Adjusting the share of Ta replaced by Nb to reach a target density in Ta2O5 (Cmmm)

Our goal is a density of 4.667 g/cm³ for Ta2O5 (Cmmm), within 0.200 g/cm³, and the setting we can change is the share of Ta replaced by Nb. We find it by running r2SCAN calculations in the unnamed plane-wave code. It helps to know from the start that runs are possible only at 0, 25, 50, 75 and 100 % and at no setting in between.

The search starts at 0 %, where the result is 7.604 g/cm³. A value that is too high at an extreme setting narrows the search a good deal: only the settings on one side are left. Following this, we move on to 50 %. The calculation gives 6.079 g/cm³. The last two runs define a straight line, and that line reaches the target near 96 %. The closest setting on offer is 100 %. It gives 4.565 g/cm³. This is within the tolerance, so we stop. In total the search needed three runs.

Here is a summary of each run in this example, in the same order as they were carried out.

| share replaced (%) | density (g/cm³) |
|---|---|
| 0 | 7.604 |
| 50 | 6.079 |
| 100 | 4.565 |